Finding the strain along the line at right angles to a shortest lattice vector under uniaxial stress at which PbO (single layer) reaches a target electron affinity

Our aim is to find the strain along the line at right angles to a shortest lattice vector under uniaxial stress at which PbO (single layer) has an electron affinity of 1.878 eV, within 0.005 eV. To this end we carry out a series of r2SCAN calculations in VASP 6.6.1. The calculations, however, can be carried out only at -2.4, -1.2, 0, +1.2 and +2.4 %, so any answer has to come from among these settings.

The search opens with a run at 0 %, which gives 1.834 eV. The value is below the target, but from one run alone we cannot tell in which direction to go. A second run at +2.4 % gives 1.780 eV.

By a linear estimate from the last two runs, the target should lie at about -2.0 %. The run at -2.4 %, the nearest setting available, gives 1.880 eV. That falls within the tolerance, so no further runs are needed, and the search is complete after three runs.